**Finding the thickness of a hydrogen-capped film with (110) faces that gives Ge (diamond) the wanted ionisation energy**

Task: find the thickness of a hydrogen-capped film with (110) faces at which the ionisation energy of Ge (diamond) reaches 4.890 eV, within 0.030 eV. We answer this with PBEsol calculations in Quantum ESPRESSO. You can run the calculation at 4, 6, 8 and 10.1 Å, but at no other setting.

The search starts at 6 Å, with a result of 4.568 eV. The value is too low. We do not yet know the direction. A second run at 4 Å gives 4.890 eV. This is within the tolerance, so the search ends.